Target: a band gap of 2.868 eV for GaIn3N4 (Pm), within 0.100 eV. The share of In replaced by Al is varied in LDA runs with SIESTA. The geometries used here were relaxed with PBEsol beforehand. Settings are limited to 33.3, 50, 83.3 and 100 %.

Starting at 33.3 % gives 1.113 eV.

The opening run took the outermost setting and fell short of the target. This leaves a single direction open. Moving to 83.3 % gives 2.897 eV. The target, 2.868 eV, is reached within tolerance, so the search ends here after two runs.